Among 12 crystals that contain germanium, which has an effective electron mass of 0.26 mₑ? We accept a deviation of 0.03 mₑ. The effective electron mass comes from PBE calculations in CP2K 2026.2, one candidate at a time.

We already know the band gaps from earlier calculations. They are:

| candidate | band gap (eV) |
|---|---|
| SiGe (P2_1/m) | 0.51 |
| MgGeC2N4 (C2/m) | 1.04 |
| ZrHfGe2O8 (P2) | 3.15 |
| ZrGeO4 (Pmn2_1) | 1.59 |
| HfGeO4 (Ima2) | 3.83 |
| GeSnTeS (R3m) | 0.47 |
| ZrSiGePbO8 (P2) | 1.13 |
| GeSnC2 (P3m1) | 1.73 |
| Sc2Ge2O7 (C2/c) | 4.18 |
| GeSnSe4 (I-4) | 1.42 |
| MgGeP2 (I-42d) | 1.48 |
| ZrTiGe2O6 (R3m) | 2.44 |

Among crystals that contain germanium, those with a larger band gap mostly have a larger effective electron mass, according to earlier results. The search follows this.

Starting with ZrTiGe2O6, we obtain 1.49 mₑ. This lies above the target. We move to a smaller band gap and pick GeSnTeS (0.47 eV). It gives 0.25 mₑ. This is the crystal we looked for.